Which of 13 crystals that contain aluminium has a minimum direct gap of 1.661 eV, within 0.200 eV? The minimum direct gap is calculated with PBE0@PBE in GPAW 26.7.0, one candidate at a time. The crystal structures were relaxed beforehand with PBEsol.

The candidates and their known mean atomic masses are as follows.

\begin{tabular}{lrr}
\hline
candidate & structure & mean atomic mass (u) \\
\hline
YAl2InN4 & I-4 & 39.2 \\
Al3InO6 & C2/m & 29.2 \\
Al2GaInO6 & R3 & 33.5 \\
GaAlP2 & R3m & 39.7 \\
AlIn3O6 & Cm & 46.7 \\
MgZrAl4N6 & Cm & 25.6 \\
InAlN2 & Pmn2\_1 & 42.5 \\
AlAsO4 & I-4 & 27.7 \\
AlGaIn2As4 & I-4 & 78.3 \\
Al3GaAs2N2 & P-4m2 & 41.1 \\
Al5InSb2As4 & Pmm2 & 66.1 \\
AlGa2AsP2 & Imm2 & 50.5 \\
GaAlSb2 & P-4m2 & 85.1 \\
\hline
\end{tabular}

Earlier results for crystals that contain aluminium show that those with a higher mean atomic mass mostly have a smaller minimum direct gap. This guides the choice of the next candidate.

First comes InAlN2, with a minimum direct gap of 2.818 eV.

Too high. The search moves to a higher mean atomic mass and takes AlGa2AsP2 (50.5 u). Its result is 2.975 eV.

The rule of thumb fails for AlGa2AsP2, whose result moved away from the target. The mean atomic mass is only part of the picture. The search goes on. Since the value is too high, Al5InSb2As4 is chosen next for its higher mean atomic mass, 66.1 u. It gives 1.896 eV.

That is too high, so the next candidate has a higher mean atomic mass: AlGaIn2As4, with 78.3 u. It gives 1.616 eV.

This is the crystal the search was aiming for.